Pressure and the volume per atom of WSi2 (I4/mmm)

The aim is to find the pressure for which WSi2 (I4/mmm) has a volume per atom of 13.09 Å³, to within 0.03 Å³. Calculations with PET-OMAD-S, carried out in UPET, serve this purpose. Calculations can be performed only at the following settings: 0, 2.5, 5 and 10 GPa.

The search begins at 10 GPa, where the result is 12.82 Å³.

It is known that pressure lowers the volume per atom. As the value at this stage is too low, the search proceeds to 5 GPa, which gives 13.08 Å³. The result is therefore close enough to the target of 13.09 Å³, and the search ends after two runs.